**Strain along [100] under uniaxial stress needed to reach a target volume per atom in TaWMo (Fmm2)**

The task is to find the strain along [100] under uniaxial stress at which TaWMo (Fmm2) has a volume per atom of 16.54 Å³, to within 0.02 Å³. The calculations use PET-OMat-S in UPET 0.3.1. Calculations are available only at the following settings: -3, -1.5, 0, +1.5 and +3 %.

Run one is made at 0 %. It gives 16.64 Å³. Because stretching a crystal usually gives it more volume, a result that is too high tells us which side to search on. The next run uses -3 % and gives 16.45 Å³. The last two results, joined by a straight line, reach the target at about -1.6 %. Taking the nearest available setting, -1.5 %, gives 16.54 Å³. Since this lies within the tolerance, the search is finished.